The question was at which share of Zn replaced by Pd the c-axis Drude plasma energy of ZnCu (R-3m) would be 6.76 eV, with a tolerance of 0.03 eV. It was answered by runs with PBEsol in VASP 6.6.1. The runs were restricted to the following settings: 0, 33.3, 66.7 and 100 %.

The search began at 0 %, where the calculation gave 9.71 eV. At the outermost setting, the first run had returned a value above the target. The search continued on the one remaining side with 66.7 %, which gave 6.78 eV. This was within the tolerance, and the search ended.